Which of 10 crystals of space group Fm-3m that contain oxygen reaches an elastic constant C11 of 326 GPa, within 3 GPa? We compute candidates one by one using SevenNet-l3i5 in SevenNet 0.13.0. The formation energies of the candidates come from earlier calculations and are listed below.

<table>
<tr><th>candidate</th><th>formation energy (eV/atom)</th></tr>
<tr><td>Ba2MgTeO6</td><td>-2.272</td></tr>
<tr><td>BaSrZr2O6</td><td>-3.208</td></tr>
<tr><td>BaLaRu2O6</td><td>-1.836</td></tr>
<tr><td>Na2TaNbO6</td><td>-2.514</td></tr>
<tr><td>LaScAl2O6</td><td>-3.057</td></tr>
<tr><td>La2ScGaO6</td><td>-2.995</td></tr>
<tr><td>Ca2MgTeO6</td><td>-2.223</td></tr>
<tr><td>Ba2ZrNbO6</td><td>-2.981</td></tr>
<tr><td>LaLuAl2O6</td><td>-3.207</td></tr>
<tr><td>SrTi2PbO6</td><td>-2.716</td></tr>
</table>

Earlier results for crystals of space group Fm-3m that contain oxygen show that those with a higher formation energy mostly have a lower elastic constant C11. This guides the choice of candidates. The calculation for SrTi2PbO6, our first pick, gives 292 GPa. We need a higher value and turn to Ba2ZrNbO6, with a lower formation energy of -2.981 eV/atom. It returns 283 GPa. Ba2ZrNbO6 breaks the expected trend and moves the value away from the target. We note that the formation energy is not everything and continue. We need a higher value and turn to LaLuAl2O6, with a lower formation energy of -3.207 eV/atom. It returns 324 GPa. This crystal fits 326 GPa, so the search closes after three runs.